# Which biaxial strain in the (0001) plane gives the wanted strain normal to the plane for ScAlN2 (R-3m)

I look for the biaxial strain in the (0001) plane that gives ScAlN2 (R-3m) a strain normal to the plane of -0.3 %, within 0.1 %. Method: LDA, run in CP2K. The available settings are -1.6, -0.8, +0.8 and +1.6 %, and nothing in between.

First run, at +1.6 %: -0.6 %. The value so far is too low. Since a crystal that is stretched in a plane usually gets thinner across it, I moved to -0.8 %, which gave 0.3 %. Drawing a straight line through the last two results, I expect the target at about +0.80 %. At +0.8 %, the nearest setting, the result is -0.3 %. This is close enough to -0.3 %. The search ends after three runs.